**Matching a required Debye temperature within a set of crystals of space group Imm2**

Among 9 crystals of space group Imm2, one with a Debye temperature of 397.57 K (within 10.00 K) is sought. Candidates are calculated one after the other with PET-OMAD-S in UPET.

From earlier calculations, mean nearest-neighbour distance is available for every candidate and is given in the table below.

```
candidate,mean nearest-neighbour distance (Å)
Hg5TeSe4,2.66
Nb6AsP5,2.52
HfTaWC3,2.21
Rb2TiBr2Cl4,2.65
Al3As2P,2.40
Al2InSbAs2,2.52
ZnCdHgS3,2.43
In5SbAs4,2.65
TaNbBi2,2.84
```

The choice was guided by a trend seen in earlier results for crystals of space group Imm2: a larger mean nearest-neighbour distance mostly comes with a lower Debye temperature. Al2InSbAs2 was calculated first and gives 267.22 K. As the result is below the target, Al3As2P was chosen next for its smaller mean nearest-neighbour distance (2.40 Å). This gives 399.30 K. This crystal is thus the one that was sought, found after two runs.